# Screening crystals of space group R3m for a chosen transverse speed of sound

Here 9 crystals of space group R3m are screened for a transverse speed of sound of 2.4 km/s, with a tolerance of 0.1 km/s, by calculating one candidate after the other with PET-MAD-S 1.6 in UPET 0.3.1. For each candidate, the mean nearest-neighbour distance is known from previous calculations and is shown below.

<table>
<tr><th>candidate</th><th>mean nearest-neighbour distance (Å)</th></tr>
<tr><td>Cs3RbLi2In2I12</td><td>3.16</td></tr>
<tr><td>MgZnTe2</td><td>2.69</td></tr>
<tr><td>MgCd4Te5</td><td>2.82</td></tr>
<tr><td>Si4Ge4SnC</td><td>2.32</td></tr>
<tr><td>Al2In3Sb4P</td><td>2.67</td></tr>
<tr><td>CdZnS2</td><td>2.38</td></tr>
<tr><td>ZnSiAsP</td><td>2.32</td></tr>
<tr><td>Si3Ge4Pb</td><td>2.44</td></tr>
<tr><td>HfSiC2</td><td>1.96</td></tr>
</table>

Among crystals of space group R3m, earlier results indicate that a larger mean nearest-neighbour distance usually goes with a lower transverse speed of sound. That trend is used to guide the search.

The search begins with Si4Ge4SnC, for which the transverse speed of sound is 3.1 km/s. That is too high, so the next candidate should have a mean nearest-neighbour distance that is larger: Al2In3Sb4P, with 2.67 Å. It gives 2.2 km/s. That is too low, so the next candidate should have a mean nearest-neighbour distance that is smaller: Si3Ge4Pb, with 2.44 Å. It gives 2.7 km/s. Unfortunately this one ends without a hit. Every result so far, read together with the rule that steered the search, points to a mean nearest-neighbour distance between 2.44 Å and 2.67 Å, and none of the candidates we haven't tried yet lies in that range. For the record, Al2In3Sb4P came closest to 2.4 km/s with 2.2 km/s.